For MoP (WC type), the uniaxial stress depends on the strain along [1-100] under uniaxial stress. We look for the setting that gives 2.777 GPa, within 0.300 GPa, using PET-OMAD-S in UPET 0.3.1. Only a fixed set of settings can be run: -1.5, -0.75, +0.75 and +1.5 %.

We start at -0.75 %. The result is -1.590 GPa. Here the result is too low. Since more stretching needs more tensile stress, we can tell where to look rather than guess. The next run uses +0.75 %, and it yields 1.519 GPa. From the last two points, a straight line predicts the target at roughly +1.36 %. At +1.5 %, the nearest available setting, we get 2.980 GPa. That is close enough to 2.777 GPa, and we can stop here.